**Determination of the shear strain between [100] and [010] yielding a specified band gap for GeSnTeSe (Pm)**

A band gap of 0.865 eV, within 0.005 eV, was sought for GeSnTeSe (Pm) by varying the shear strain between [100] and [010]. All runs were performed with HSE06@PBE in GPAW. The structures used had been relaxed beforehand with r2SCAN+rVV10. Results can be obtained at 0, +1.8, +3.6 and +5.4 %, and at no other settings.

Initially, a value of 0.765 eV was obtained at +5.4 %. Since the first run, at the outermost setting, gave too low a value, only one direction was left open. Accordingly, +1.8 % was examined next, and 0.855 eV was obtained. Continuing in the same direction, a run was made at 0 %, which yielded 0.867 eV. The target of 0.865 eV was thus met within the tolerance, and no further runs were made. Exactly 0.865 eV would be obtained at about +0.30 %, according to interpolation between the runs.